We want a crystal with a volume per atom of 14.35 Å³, within 0.40 Å³, from a list of 11 crystals of space group I4/mmm. Method: r2SCAN, program: VASP 6.6.1, one candidate per run. The candidates with their known mean atomic mass:

```
candidate  mean atomic mass (u)
NaGa4                        60
Ca2NiN2                      33
BaNi2As2                     81
Mg4ZnO5                      24
SrSnBi2                     156
VGe2                         65
AlCuPt2                     120
In2Sn3O6                     62
SrAu2Ge2                    125
BeCu2S2                      40
Nb2CN                        53
```

Among crystals of space group I4/mmm, a higher mean atomic mass mostly goes with a larger volume per atom in earlier results. We use that to guide the choice. We started with NaGa4. Its volume per atom comes out at 19.52 Å³. The last result is above the target, so the search moves to a lower mean atomic mass. Mg4ZnO5, with 24 u, gives 9.35 Å³. The linear estimate points to a mean atomic mass of about 42 u. Closest among the rest is BeCu2S2, with 40 u. Result: 14.45 Å³. That settles it: this is the crystal we were looking for.